Using UPET with PET-MAD-S 1.6, candidates from 14 crystals that contain sulfur are calculated one by one until one has a volume per atom of 24.34 Å³ within 0.40 Å³.

Known values of mean atomic mass for the candidates are as follows.

```
candidate           mean atomic mass (u)
NaS (CsCl type)                    27.52
CdSnPbS3 (Pm)                      89.08
Cd2HgSeS2 (Imm2)                   94.75
Sn3PbSeS3 (P4/mmm)                 92.31
Pb5Te3SeS (I4mm)                  152.98
Cs2PdPt2S4 (C2/m)                  98.96
BaSnSO2 (P4/mmm)                   64.02
Cd2SeS (Pmn2_1)                    83.96
Sn3Se2S (Cmmm)                     91.02
Na4SrCS (P-6m2)                    31.95
Mg3AlBS6 (Pmn2_1)                  27.55
Ag5PS4I2 (Amm2)                    79.36
LiScSeS (P-6m2)                    40.73
SnPbTeS (R3m)                     121.39
```

Earlier results for crystals that contain sulfur show that those with a higher mean atomic mass mostly have a larger volume per atom. This guides the choice.

A first calculation, for SnPbTeS, returns 29.79 Å³. That is too high, so a crystal with a lower mean atomic mass is next: Ag5PS4I2, whose mean atomic mass is 79.36 u. It gives 24.13 Å³. The search ends here, after two runs: this crystal meets the target, 24.34 Å³.